Worked problem: a target electron affinity among films that contain tin

Question: which of the 12 films that contain tin reaches an electron affinity of 6.08 eV, within 0.06 eV? It is answered by calculating one candidate at a time with r2SCAN in VASP. Given data: the mean nearest-neighbour distance of every candidate, taken from earlier calculations.

```
candidate,crystal structure,film,mean nearest-neighbour distance (Å)
Si2Ge2SnC(11-20),P3m1,7.6 Å,2.1608
ZnSnSb2(110),I-42d,8.9 Å,2.6809
SnSe(110),rock salt,8.4 Å,2.7657
Cs2SnCl6(111),Fm-3m,6.0 Å,2.7105
GeSnSe2(110),Cmc2_1,4.2 Å,2.6032
HfSnO4(110),I4_1md,9.7 Å,2.0080
PtSnSe(001),P2_13,6.4 Å,2.5252
SnS2(110),I-42d,7.8 Å,2.3385
GeSnO4(100),P-42_1m,9.2 Å,1.8918
Sr2HfSnO6(100),I4/m,11.4 Å,2.1177
GeSn2Te2Se(11-20),P3m1,6.4 Å,2.7115
GeSnTe2(010),Cm,10.7 Å,2.7959
```

Since earlier results for films that contain tin mostly pair a larger mean nearest-neighbour distance with a smaller electron affinity, this trend directs the search.

The first candidate is GeSnTe2(010), with an electron affinity of 4.10 eV. The result lies below the target, so HfSnO4(110), whose mean nearest-neighbour distance is smaller at 2.0080 Å, is tried. It gives 5.16 eV. Since the value is too low, the search moves to a smaller mean nearest-neighbour distance. The choice is GeSnO4(100) (1.8918 Å), which gives 6.09 eV. Since this result meets the target within the tolerance, this crystal is the answer.